# The change in volume per atom of point defects in crystals that contain silicon and the search for a target value

We look among 14 point defects in crystals that contain silicon for a change in volume per atom of 1.4 % within 0.2 %, calculating one candidate after another with LDA in CP2K 2026.2. The table lists the distance to the site's neighbours of every candidate, as known from earlier calculations.

| candidate | crystal structure | defect | mean distance to neighbours (Å) |
|---|---|---|---|
| Si6Ge5C | Cm | 6.67% P | 2.2890 |
| Si7Ge | Pm | Sn-doped, cell of 32 atoms | 2.5071 |
| CoNi3Si8 | Pmmm | Fe-doped, cell of 24 atoms | 2.2736 |
| Si6SnC | P-42m | B-doped, cell of 32 atoms | 1.7212 |
| SiGe3Sn2 | P3m1 | Sb-doped, cell of 24 atoms | 2.7043 |
| Si3C | P-4m2 | 8.33% P, +1.2% biaxial strain in the (001) plane | 2.2775 |
| Si3Ge2 | R-3m | Ga-doped, cell of 30 atoms | 2.3937 |
| SiC | wurtzite | N-doped, +1.5% biaxial strain in the (0001) plane, cell of 36 atoms | 1.9313 |
| Si2Ge2SnC | P3m1 | 12.5% B, −2% biaxial strain in the (0001) plane | 1.5987 |
| Si3Ge4Sn | Pmm2 | Al-doped, cell of 32 atoms | 2.4213 |
| Si7Ge3 | Imm2 | 7.14% Ga | 2.3655 |
| Si4GeSn3 | P-43m | C-doped, cell of 32 atoms | 1.9909 |
| ZnSiP2 | I-42d | Sb-doped, cell of 32 atoms | 2.5295 |
| Co2NiSi6 | P-3m1 | 16.7% In | 2.5583 |

For point defects in crystals that contain silicon, earlier results link a larger distance to the site's neighbours mostly to a larger change in volume per atom. The next candidate is picked accordingly. Start with Si3C with 8.33% P: −1.4 %. The result is too low. Co2NiSi6 with 16.7% In, with the larger distance to the site's neighbours of 2.5583 Å, follows and gives 9.7 %. The last two results, joined by a straight line, point to a distance to the site's neighbours near 2.3483 Å. Si7Ge3 with 7.14% Ga, at 2.3655 Å, comes nearest and gives 0.7 %. Linear estimate from the last two results: distance to the site's neighbours about 2.3805 Å. Closest remaining: Ga-doped Si3Ge2 at 2.3937 Å, result 0.4 %. The result for Ga-doped Si3Ge2 moved away from the target, against the rule of thumb, so distance to the site's neighbours is not all that counts. The search continues. Being too low, the last result points to a larger distance to the site's neighbours. Sn-doped Si7Ge, with 2.5071 Å, is calculated next and gives 1.4 %. So this crystal is the one sought.